## Dependence of the minimum direct gap of NiO2 (P-3m1) on the biaxial strain in the (0001) plane

Calculations with LDA (VWN), performed in FLEUR, are used to find the biaxial strain in the (0001) plane at which NiO2 (P-3m1) has a minimum direct gap of 0.871 eV, allowing a deviation of 0.005 eV. The crystal structures were relaxed beforehand with a different method, PBE+D3(BJ). Calculations are available only at the settings -1.5, -0.75, 0, +0.75 and +1.5 %.

Starting at 0 %, the calculation produces 0.931 eV.
The value is above the target, and one result alone does not indicate the direction to go. A second run at +0.75 % gives 0.902 eV.
A linear estimate from the last two results places the target near +1.55 %. The closest setting that can be used is +1.5 %, and it yields 0.871 eV.
The result falls within the tolerance, which ends the search after three runs.